### Finding the biaxial strain in the (0001) plane that gives Mg2TaMoO6 (R3) a prescribed effective hole mass

At what biaxial strain in the (0001) plane does the effective hole mass of Mg2TaMoO6 (R3) come to 1.76 mₑ? A result within 0.01 mₑ is accepted, and each run is made with PBEsol in VASP. The settings at which a calculation may be performed are restricted to 0, +0.5, +1 and +1.5 %.

A starting value of 1.53 mₑ is obtained at 0 %. The value from the first run, made at a limiting setting, is too low. The search is thus confined to one side, and +0.5 % is tried next, giving 1.73 mₑ. The change was in the right direction but too small. A run at +1 %, further along, yields 1.76 mₑ. The target of 1.76 mₑ is thus met within the tolerance, and the search is complete after three runs.